## Biaxial strain in the (001) plane required for a given maximum atomic spin moment of Fe2CoNiB2 (Fmm2)

Calculations with LDA in Quantum ESPRESSO are used to find the biaxial strain in the (001) plane that gives Fe2CoNiB2 (Fmm2) a maximum atomic spin moment of 1.395 μB, with a tolerance of 0.010 μB. Runs are available at 0, +0.75, +1.5 and +2.25 % and at no intermediate or further settings.

Starting at 0 %, the calculated value is 1.274 μB. With the first run at the edge of the range giving too low a value, the search could only move in one direction. +1.5 % was therefore used next and gave 1.421 μB.

Since the target is between the values at 0 % and +1.5 %, +0.75 % is chosen next. The result is 1.362 μB. The target of 1.395 μB lies between the results for +0.75 % and +1.5 %, which are neighbouring settings, but neither result is within the tolerance. The closest is +1.5 %, with 1.421 μB. A straight line between the two results reaches the target at about +1.17 %.